We seek the volume per atom at which Ag (fcc) has a pressure of 8.5 GPa, within 0.4 GPa. The calculations use revPBE in the unnamed code. We can run the calculation at 16.025, 16.22, 16.707, 16.958, 17.048, 18.432, 19.169, 19.907 and 20.644 Å³, and at no other setting.

At 19.169 Å³, the first run yields -2.7 GPa. The value so far is too low. We know that a smaller volume means a higher pressure. The next setting is therefore 17.048 Å³. It gives 7.4 GPa. From the last two runs, a straight line gives about 16.817 Å³. We take 16.707 Å³, the nearest setting. It returns 9.9 GPa. A straight line through the last two runs reaches the target at about 16.898 Å³. The nearest available setting is 16.958 Å³. It gives 8.4 GPa. This matches the target of 8.5 GPa within the tolerance. The search ends after four runs.